# Tuning the minimum direct gap of Al3InP4 (P3m1) by biaxial strain in the (11-20) plane

Question: at which biaxial strain in the (11-20) plane does the minimum direct gap of Al3InP4 (P3m1) reach 1.51 eV, within 0.02 eV? Calculations with PBE in VASP are used to answer it. Only the following settings can be checked: 0, +1, +2 and +3 %.

First, at +1 %: 1.61 eV. A second point is needed to find the direction, as the value is too high. At +2 % it is 1.52 eV. The result meets the target (1.51 eV) within tolerance. Search complete.